Identifying a crystal with a given minimum direct gap among crystals that contain silicon

Using AM05 in ABINIT 10.8.3, we calculate the minimum direct gap of 12 crystals that contain silicon one by one until a value of 3.854 eV, within 0.200 eV, is found. Relaxation of the crystal structures had been carried out earlier, with PBE. Each candidate's mean atomic mass is available beforehand and is shown below.

```
candidate  structure  mean atomic mass (u)
Si9Sn            I-4                 37.15
Si9Pb            I-4                 46.00
SnSiO4          Cmmm                 35.13
SiGeO4           I-4                 27.45
Y2Si2O7         C2/m                 31.45
TiSiO4          Cmmm                 23.32
CrSi2         P6_422                 36.06
Li6WSiO8          Pm                 23.85
TiSiC2          P3m1                 24.99
SiC         wurtzite                 20.05
SiO2          rutile                 20.03
Si2GeN4       P2_1/m                 26.40
```

For crystals that contain silicon, earlier results indicate that the minimum direct gap is mostly smaller when the mean atomic mass is higher. The search makes use of this.

We start with TiSiO4, which gives 1.048 eV.

The result lies below the target. Moving to a lower mean atomic mass, we calculate SiO2 (mean atomic mass 20.03 u) and find 5.006 eV.

The last two results define a straight line that reaches the target at a mean atomic mass of about 20.99 u. The nearest candidate still available is SiC, with 20.05 u, and its result is 3.834 eV.

With this result, the crystal sought has been found, after three runs in total.